For CoPt (Pmma), the question is which thickness of a film with (001) faces gives a net spin moment per atom of 1.20 μB, to within 0.01 μB. It is answered with PBEsol calculations in VASP. The choice of setting is confined to 4.6, 9.1, 13.7 and 18.2 Å.

Starting at 13.7 Å gives 1.17 μB.

The result falls short of the target. To find the direction, a second run is made at 9.1 Å, which gives 1.20 μB. That meets the target of 1.20 μB within the tolerance, and the search stops after two runs.